Calculations with PBEsol in GPAW are used to find the share of Ti replaced by Hf at which Ti2SiGe (Pmmm) has a lattice parameter c of 4.34 Å, to within 0.02 Å. Calculations are available for 0, 25, 50, 75 and 100 % only.

A first run at 75 % gives 4.70 Å. As the result is too high and its dependence on the setting is not yet known, 100 % is tried as a second point. It yields 4.83 Å. Linear estimation from the last two results gives about 6 %. At 0 %, the nearest setting available, 4.35 Å is obtained. This is within the tolerance, and the search is ended.